To find, among 11 crystals that contain zinc, the one with an effective electron mass of 0.173 mₑ, within 0.010 mₑ, I calculated the candidates one by one using PBE in VASP.

Each candidate's band gap was already available from earlier calculations, and the table below lists them.

```
candidate     structure  band gap (eV)
BaSr7Zn4S12          Pm            2.4
ZnS              P6_3mc            2.0
Zn3SO2           Cmc2_1            1.2
MgZnCd2Te3Se       Pmm2            0.9
K2Zn3P2I2          Ima2            2.3
ZnCd3Te2SeS        Pmm2            0.5
MgZnSiO4           Imma            3.0
MgZnSn2O6        Pmc2_1            1.5
ZnSiN2             R-3m            2.1
Zn4SiGe2SnN8         P1            1.5
HfZn4SnO8          P2/m            1.6
```

Among crystals that contain zinc, a larger band gap has mostly gone with a larger effective electron mass in earlier results, which helped decide which candidate to try.

1. My first choice was K2Zn3P2I2, and its effective electron mass turned out to be 0.254 mₑ.
2. To bring the value down, the next candidate needed a smaller band gap, so I took ZnS (2.0 eV), which gave 0.169 mₑ.

This is therefore the crystal the search was meant to find, reached after two runs.